Target: an ionisation energy of 6.49 eV for Hf2Se3S (single layer), within 0.02 eV. The biaxial strain in its plane is varied in SCAN runs with GPAW 26.7.0. Before these calculations, the crystal structures had been relaxed with PBE. The only available settings are 0, +1.5, +3 and +6 %.

First run at 0 %: 6.03 eV. The opening run took the outermost setting and fell short of the target. This leaves a single direction open. Moving to +3 % gives 6.29 eV. Drawing a straight line through the last two results puts the target near +5.3 %. The closest available setting is +6 %, which gives 6.49 eV. This meets the target of 6.49 eV within tolerance, and no further runs are needed.

The runs described above are listed below in the order they were made.

```
strain (%)	ionisation energy (eV)
0	6.03
3	6.29
6	6.49
```